Here's a search for the share of O replaced by S at which TiO2 (rutile) has a volume per atom of 14.69 Å³ (tolerance 0.50 Å³). All runs are SevenNet-l3i5, done in SevenNet 0.13.0. Keep in mind that runs are only possible at 0, 25, 50 and 100 %, so the answer has to be one of those settings.

I started at 25 % and got 12.52 Å³. That falls short of the target. To find the direction, the second run is at 100 %, giving 19.95 Å³. A straight line through the last two runs hits the target at about 47 %. The nearest setting available is 50 %, which gives 14.44 Å³. Good enough, as it's inside the tolerance, and the search ends there.